Among 10 crystals that contain oxygen, we searched for one with a mean nearest-neighbour distance of 1.8444 Å, within 0.0100 Å, calculating the mean nearest-neighbour distance with MACE-MPA-0+D3(BJ) in MACE 0.3.16 for one candidate at a time. The previously known mean atomic mass of the candidates is tabulated below.

```json
[
  {"candidate": "Li8SiO6 (P6_3cm)", "mean atomic mass (u)": 12},
  {"candidate": "K2NaNb3O9 (P3m1)", "mean atomic mass (u)": 35},
  {"candidate": "SrSnO3 (Pnma)", "mean atomic mass (u)": 51},
  {"candidate": "YCuSeO (P4/nmm)", "mean atomic mass (u)": 62},
  {"candidate": "BaCaCu4O4 (I-4m2)", "mean atomic mass (u)": 50},
  {"candidate": "SiGe2SnO8 (Cmmm)", "mean atomic mass (u)": 35},
  {"candidate": "ZrTiO4 (P2_1)", "mean atomic mass (u)": 34},
  {"candidate": "Y3AlO6 (Cm)", "mean atomic mass (u)": 39},
  {"candidate": "AlGaCu2O4 (P-3m1)", "mean atomic mass (u)": 36},
  {"candidate": "HfCdO3 (R32)", "mean atomic mass (u)": 68}
]
```

Earlier results for crystals that contain oxygen showed that those with a higher mean atomic mass mostly had a larger mean nearest-neighbour distance. This trend guided the choice of candidates. The first candidate was SiGe2SnO8, with a calculated mean nearest-neighbour distance of 1.8659 Å. This result was too high, so a crystal with a lower mean atomic mass was taken next: ZrTiO4, with 34 u, gave 1.9980 Å. The result for ZrTiO4 moved away from the target, contrary to the rule of thumb, so the mean atomic mass did not determine the outcome alone. The search continued. Since the value exceeded the target, the next candidate was chosen with a lower mean atomic mass. The calculation for Li8SiO6 (12 u) yielded 1.8404 Å. This crystal was therefore identified as the one sought, and the search ended after three runs.